We want the in-plane stress of Sc3In2N5 (R-3m) to be -7.665 GPa, within 0.700 GPa. The question is which biaxial strain in the (0001) plane gives this. Calculations with PBEsol in VASP answer it. The runs can be done at -1.6, -0.8, +0.8 and +1.6 %. No other settings are possible.

The first setting is -0.8 %. The value there is -3.722 GPa. We have a value that is too high. It is known that more stretching needs more tensile stress. This points to -1.6 % as the next setting. That run gives -7.674 GPa. The result lies within the tolerance. We are done after two runs. For exactly -7.665 GPa, interpolation between the runs gives about -1.598 %.